Which of 14 crystals that contain gallium has a formation energy of -0.7179 eV/atom, within 0.0300 eV/atom? Candidates are calculated one at a time with r2SCAN in the unnamed code. We list the mean nearest-neighbour distance of the candidates in the table below. The values are taken from earlier calculations.

```
candidate    structure  mean nearest-neighbour distance (Å)
Ga2CuIr         P4/mmm                                 2.59
AlGa2As2N         P3m1                                 2.20
Ga3InSb3As        Amm2                                 2.62
GaNi2As         Pmn2_1                                 2.34
Sc2Ga5InN8       P-42m                                 1.99
YGaIn2N4            Cm                                 2.07
MgGa2As2          R-3m                                 2.54
Ga7Sb3As4          R3m                                 2.50
AlGaRu2         P4/mmm                                 2.59
GaInSbAs          P3m1                                 2.60
Sc5GaN6          P-6m2                                 2.12
AlGaCu2S4        I-42m                                 2.28
ZrGa2             Cmcm                                 2.74
Al2GaAg3Se6         C2                                 2.47
```

The choice of candidates is guided by earlier results for crystals that contain gallium. In these, the formation energy is mostly higher when the mean nearest-neighbour distance is larger.

The search starts with Ga7Sb3As4, which gives -0.3226 eV/atom. The result is above the target. A smaller mean nearest-neighbour distance is chosen next: AlGa2As2N, with 2.20 Å, which gives -0.3635 eV/atom. This result is too high, so the next candidate should have a smaller mean nearest-neighbour distance. It is Sc2Ga5InN8, with a mean nearest-neighbour distance of 1.99 Å, and gives -0.8157 eV/atom. A linear estimate from the last two results places the target near a mean nearest-neighbour distance of 2.04 Å. The closest remaining candidate is YGaIn2N4, at 2.07 Å, which gives -0.5582 eV/atom. By the search rule and the results so far, the wanted crystal should have a mean nearest-neighbour distance from 1.99 Å to 2.07 Å. Among the untried candidates, none has a mean nearest-neighbour distance in this range. The search therefore ends here. The closest result is -0.8157 eV/atom, obtained for Sc2Ga5InN8.